Screening films with (100) faces that contain nickel for a target density of states near the Fermi level

This search looks for a crystal with a density of states near the Fermi level of 1.272 states/eV per atom, within 0.050 states/eV per atom, among 12 films with (100) faces that contain nickel. The density of states near the Fermi level is calculated with PBE in the unnamed code, one candidate at a time.

Each candidate has a mean nearest-neighbour distance from earlier calculations. These values are collected in the following table.

```
candidate,crystal structure,film,mean nearest-neighbour distance (Å)
ZrNiRuSi2(100),I-4m2,5.8 Å,2.4048
Ni3Pt(100),C2/m,12.7 Å,2.5215
NiRu5(100),Pmn2_1,5.4 Å,2.4995
NiRu2Si6(100),Immm,7.7 Å,2.3421
NiGe(100),Pnma,10.8 Å,2.3732
FeNiB2(100),I-4m2,7.4 Å,1.9274
NiPdGe2(100),Pmn2_1,7.1 Å,2.3937
LaGa2Ni(100),Cmmm,6.4 Å,2.6019
Ta2Ni5Pd5Si5Ge3(100),–,"8 Å, Ta at the surface",2.3840
Fe2CoNi(100),Imm2,7.4 Å,2.4148
LaNi2SiSn(100),I4mm,6.4 Å,2.4410
Ni3Te2(100),P2_1/m,12.2 Å,2.5274
```

In earlier results for films with (100) faces that contain nickel, the mean nearest-neighbour distance and the density of states near the Fermi level mostly rise together. Candidates with a larger mean nearest-neighbour distance are therefore expected to have a higher density of states near the Fermi level. This guides the choice.

1. The search starts with Ni3Pt(100). The result is 1.661 states/eV per atom.
2. The value is too high. NiGe(100) is calculated next, because its mean nearest-neighbour distance of 2.3732 Å is smaller. The result is 0.464 states/eV per atom.
3. The last two results define a straight line in mean nearest-neighbour distance. This line meets the target near 2.4733 Å. NiRu5(100) is nearest to that, at 2.4995 Å, and gives 1.618 states/eV per atom.
4. Fitting a straight line to the last two results gives a mean nearest-neighbour distance of about 2.4616 Å. Of the candidates left, LaNi2SiSn(100) is closest, with 2.4410 Å. It yields 0.818 states/eV per atom.

Search outcome: no match. The wanted crystal should have a mean nearest-neighbour distance between 2.4410 Å and 2.4995 Å, according to the results and the rule that guided the search. The remaining candidates all lie outside this range. Of the crystals computed, NiRu5(100) came closest, with 1.618 states/eV per atom.